The task is to find the pressure that gives ScGa2InO6 (P3m1) a lattice parameter a of 3.309 Å, to within 0.002 Å. The runs use PBEsol in Quantum ESPRESSO 7.5. Calculations are available only at the following settings: 0, 2, 4 and 6 GPa.

At 2 GPa, the result is 3.298 Å.

So far the result is too low. It is known that pressure usually shortens the lattice parameters. The search therefore continues with 0 GPa and obtains 3.309 Å. The result is close enough to the target of 3.309 Å, and the search stops here.